Using r2SCAN in VASP, we look for the share of As replaced by Sb that brings the mean nearest-neighbour distance of AlTlAsP (P3m1) to 2.5671 Å, within 0.0040 Å. Any answer must be taken from the settings that can actually be run, which are 0, 25, 50, 75 and 100 %.

The first run, at 100 %, gives 2.5793 Å.

With the first run at the end of the available range and its result too high, the search can only move one way. Next is 75 %, which gives 2.5570 Å. Between the neighbouring settings 75 % and 100 % the result crosses 2.5671 Å, but neither run is within the tolerance, so no available setting will do. The closest result is 2.5570 Å, from 75 %. A linear estimate places the target at about 86 %.